Target lattice parameter a of Ga2SbAs (R3m) and the pressure that yields it

This section determines the pressure that gives Ga2SbAs (R3m) a lattice parameter a of 4.16 Å, within 0.01 Å, from PBE calculations in VASP 6.6.1. The available settings are limited to 0, 1.5, 3, 4.5 and 6 GPa.

The search begins at 0 GPa, which gives 4.24 Å. The current value is too high. Since pressure usually shortens the lattice parameters, the next run uses 1.5 GPa and gives 4.20 Å. A straight line through the last two runs reaches the target at about 3.0 GPa. The nearest available setting is 3 GPa, which gives 4.16 Å. This lies within the tolerance of the target, and the search ends here.